# Search among crystals that contain vanadium for a given minimum direct gap

Sought among 9 crystals that contain vanadium: a minimum direct gap of 1.87 eV, within 0.07 eV. Candidates are calculated one at a time with AM05 in VASP 6.6.1.

Each candidate with its mean atomic mass, known beforehand:

| candidate | mean atomic mass (u) |
|---|---|
| YV2AlO8 (I-4) | 28.8 |
| YV2InO8 (I-4) | 36.1 |
| YV2GaO8 (I-4) | 32.4 |
| K2VAgSe4 (Fddd) | 69.1 |
| YScV2O8 (I-4) | 30.3 |
| K2VAgTe4 (Fddd) | 93.4 |
| Ta3VO10 (Amm2) | 53.8 |
| Ta3VS10 (Amm2) | 65.3 |
| Ta3VSe10 (Amm2) | 98.8 |

For crystals that contain vanadium, earlier results link a higher mean atomic mass mostly to a smaller minimum direct gap. The choice of candidates follows this.

The first candidate, Ta3VS10, gives 0.36 eV. Since the target is undershot, the next candidate is YV2AlO8, whose mean atomic mass is lower at 28.8 u, and it returns 2.03 eV. A straight line through the last two results puts the target at a mean atomic mass of about 32.3 u. Nearest among those left is YV2GaO8 (32.4 u), giving 1.83 eV. Close enough to 1.87 eV, so this is the crystal sought.